Which of 8 crystals that contain lead has a band gap of 0.8 eV, within 0.1 eV? Candidates were calculated one at a time with r2SCAN+rVV10+SOC in the unnamed code. The mean atomic mass of each candidate was already known and is listed below.

\begin{tabular}{lrr}
\hline
candidate & structure & mean atomic mass (u) \\
\hline
PbBi2Te2S2 & R-3m & 134.9 \\
Zn4PbSe5 & R3m & 86.4 \\
Zn4PbTe5 & R3m & 110.7 \\
HgPbSe2 & P-4m2 & 141.4 \\
PbSe & zinc blende & 143.1 \\
PbTiO3 & P4mm & 60.6 \\
PbSb2O6 & P-31m & 60.7 \\
CdPbPF & P4/nmm & 92.4 \\
\hline
\end{tabular}

Previous results for crystals that contain lead indicated that the band gap mostly fell as the mean atomic mass rose, those with a higher mean atomic mass having a smaller band gap. The search followed this.

First, PbSe was calculated: 0.5 eV.

This was too low, so a crystal with a lower mean atomic mass came next: HgPbSe2, whose mean atomic mass was 141.4 u. It gave 0.2 eV.

Against the rule of thumb, HgPbSe2 took the result further from the target. The mean atomic mass was clearly not the only factor, and the search continued. Being too low, the result pointed to a lower mean atomic mass. Zn4PbTe5 (110.7 u) was calculated next and gave 0.4 eV.

Too low, so the search moved to a lower mean atomic mass, choosing CdPbPF at 92.4 u. It gave 0.8 eV.

That result was within the tolerance, and the search among the crystals ended with this one.